Calculations with PBE in GPAW are used to track down the thickness of a film with (100) faces at which the mean nearest-neighbour distance of MgSiN2 (Pna2_1) comes to 1.803 Å, allowing a margin of 0.002 Å. Runs are available at 5.3, 8, 10.6 and 13.3 Å and at no other settings.

To begin with, a run at 10.6 Å gives 1.794 Å.

That is too low, but a single run does not reveal which way to go, so a second run follows at 13.3 Å. It gives 1.804 Å. The result sits close enough to the target to count as a hit, and the search finishes after two runs.